**Finding the pressure that gives Li2Mn3GaO8 (R-3m) a target mean nearest-neighbour distance**

At which pressure does the mean nearest-neighbour distance of Li2Mn3GaO8 (R-3m) reach 1.877 Å, within 0.003 Å? We answer this with r2SCAN calculations in VASP. We can only run the calculation at the following settings: 0, 4, 8, 12 and 16 GPa.

The starting run at 16 GPa comes out at 1.860 Å. At this point the value is too low. Recall that pressure usually brings the atoms closer together. Following this, we move to 8 GPa, which gives 1.890 Å.

Drawing a straight line through the last two points, we expect the target at about 11.5 GPa. At 12 GPa, the nearest setting we can use, the result is 1.876 Å. With this, we are within the tolerance of the target, and no further runs are needed.